Selecting by band gap among crystals of space group P2

My question here is which of 8 crystals of space group P2 reaches a band gap of 2.592 eV, with a tolerance of 0.100 eV. I answered it by calculating candidates one after another with HSEsol in VASP 6.6.1. The geometries come from an earlier relaxation with PBEsol.

The following table shows the mean atomic mass for each candidate, known in advance.

\begin{tabular}{lr}
\hline
candidate & mean atomic mass (u) \\
\hline
AlCuW2O8 & 48.85 \\
Zn6AsP2Br3 & 64.07 \\
Si2GeSnO8 & 31.29 \\
InCuW2O8 & 56.17 \\
HfSiGeO6 & 41.69 \\
Zn2AsBr & 71.40 \\
Si2GeSnSe8 & 73.27 \\
SiGeSnPbO8 & 46.22 \\
\hline
\end{tabular}

Among crystals of space group P2, a higher mean atomic mass has mostly gone together with a smaller band gap in earlier results, and I let this guide my choice.

A first calculation, for Zn2AsBr, gives 1.091 eV. Since the value falls short of the target, the next candidate should have a lower mean atomic mass. I chose Zn6AsP2Br3 (64.07 u) and obtained 1.171 eV. As the value is too low, I went on to AlCuW2O8, whose mean atomic mass of 48.85 u is lower. The calculation gives 1.573 eV. This is too low, so I turned to a crystal with a lower mean atomic mass: SiGeSnPbO8, whose mean atomic mass is 46.22 u. It gives 2.544 eV. This is the crystal I was looking for, so the search ends here, after four runs.